### Finding a target formation energy among crystals that contain tungsten

The aim is to find, among 9 crystals that contain tungsten, one with a formation energy of -0.14 eV/atom (tolerance 0.01 eV/atom). Each candidate is calculated in turn with mBEEF in VASP 6.6.1.

Known beforehand for each candidate is its mean atomic mass:

| candidate | structure | mean atomic mass (u) |
|---|---|---|
| Al10WMo | P321 | 46 |
| RuWO4 | I4_1md | 58 |
| TaAl2W5 | P-4m2 | 144 |
| NbWMo2 | F-43m | 117 |
| NbW | Cmmm | 138 |
| ZrNbWC3 | P3m1 | 67 |
| TaW2Mo | Heusler | 161 |
| NbWMo2 | P4/mmm | 117 |
| W6P5N | P-62m | 106 |

In crystals that contain tungsten, the mean atomic mass and formation energy have mostly moved together in earlier results: a higher mean atomic mass, a higher formation energy. That is used to pick the next candidate. Starting with TaW2Mo, the formation energy comes out as -0.09 eV/atom. Above target, so the next candidate has a lower mean atomic mass: TaAl2W5 at 144 u. It gives -0.14 eV/atom. That is close enough to -0.14 eV/atom to be within the tolerance, so this crystal is the one sought.